Which of 13 films with (001) faces that contain oxygen has an electron affinity of 4.2 eV, within 0.1 eV? The electron affinity is calculated with LDA in CP2K, one candidate at a time.

Each candidate's band gap, known from earlier calculations, is shown in the table.

| candidate | crystal structure | film | band gap (eV) |
|---|---|---|---|
| SnO2(001) | Fd-3m | 9.0 Å | 1.1 |
| CaMoO4(001) | I4_1/a | 11.3 Å | 3.2 |
| Al2O3(001) | C2/m | 10.9 Å | 3.0 |
| AlGaO3(001) | C2/m | 11.1 Å | 1.9 |
| Al2Ge2O7(001) | C2/c | 9.1 Å | 3.7 |
| KSClO3(001) | – | 7 Å, S at the surface | 2.2 |
| TiO2(001) | rutile | 14.6 Å | 2.1 |
| SiGeO4(001) | P2_1/c | 4.7 Å | 4.6 |
| GeO2(001) | rutile | 7.2 Å | 0.7 |
| ZrTiO4(001) | P2/c | 7.7 Å | 2.4 |
| MgO(001) | rock salt | 4.2 Å | 3.7 |
| Ti3SO5(001) | – | 14 Å, S at the surface | 1.7 |
| Zr3Si3S4O8(001) | – | 8 Å, S at the surface | 1.3 |

Guiding the choice is a trend from earlier results for films with (001) faces that contain oxygen: those with a larger band gap mostly have a smaller electron affinity.

First up: KSClO3(001), with an electron affinity of 3.7 eV. With the value too low, Ti3SO5(001) is tried next for its smaller band gap of 1.7 eV. Result: 5.4 eV. Linear estimate: a band gap near 2.1 eV. The closest remaining candidate is TiO2(001) at 2.1 eV, which yields 4.1 eV. The search ends here, after three runs: this crystal meets the target, 4.2 eV.